The aim is to find, among 10 crystals with the cubic perovskite structure that contain oxygen, one whose lattice parameter a is 3.718 Å within 0.020 Å. Candidates are done one at a time, with r2SCAN in VASP 6.6.1.

Known beforehand is the mean atomic mass of every candidate:

| candidate | mean atomic mass (u) |
|---|---|
| NaTaO3 | 50.4 |
| PbTiO3 | 60.6 |
| SrZrO3 | 45.4 |
| YGaO3 | 41.3 |
| BaBiO3 | 78.9 |
| GaInO3 | 46.5 |
| BaRuO3 | 57.3 |
| CdTiO3 | 41.7 |
| GeSiO3 | 29.7 |
| NbPbO3 | 69.6 |

For crystals with the cubic perovskite structure that contain oxygen, earlier results link mean atomic mass and lattice parameter a. A higher mean atomic mass usually comes with a larger lattice parameter a. The next candidate is chosen on this basis.

SrZrO3 goes first and gives 4.150 Å. The result lies above the target. Next is GeSiO3, with a lower mean atomic mass of 29.7 u. It gives 3.578 Å. The result lies below the target. Next is YGaO3, with a higher mean atomic mass of 41.3 u. It gives 3.801 Å. Nothing was found in three runs. By the search rule and the results so far, the mean atomic mass of the wanted crystal lies between 29.7 u and 41.3 u. No candidate left to try falls there. The closest was YGaO3's, 3.801 Å.